## The biaxial strain in the (001) plane required for a given volume per atom of GaFe3 (Cu3Au type)

The volume per atom of GaFe3 (Cu3Au type) depends on the biaxial strain in the (001) plane. The setting at which it reaches 12.29 Å³, within 0.01 Å³, is located here by calculations with MACE-MPA-0 in MACE 0.3.16. Only the settings -1.5, -0.75, 0, +0.75 and +1.5 % are accessible to calculation.

The first run, at 0 %, gives 12.26 Å³.

The value obtained so far is too low. Since stretching a crystal usually gives it more volume, the next run is made at +1.5 %, which gives 12.32 Å³.

On a linear estimate from the preceding two runs, the target should be met near +0.75 %. The next run is at +0.75 %, the nearest setting available, and gives 12.29 Å³.

It agrees with the target of 12.29 Å³ within the tolerance, which concludes the search.